We look for the biaxial strain in the (001) plane at which ZnCdSe2 (Cm) has a volume per atom of 24.6 Å³. A deviation of up to 0.1 Å³ is accepted. Each run is a Stillinger-Weber calculation with LAMMPS 22 Jul 2025. The list of possible settings is fixed: -2.4, -1.6, -0.8 and 0 %. Runs at other settings are not possible.

At 0 %, the first calculation gives 25.1 Å³. The last result is too high. The relevant physics is that stretching a crystal usually gives it more volume. -1.6 % lies on the side this suggests. Its result is 24.6 Å³. That is within the tolerance of the target. The search ends here.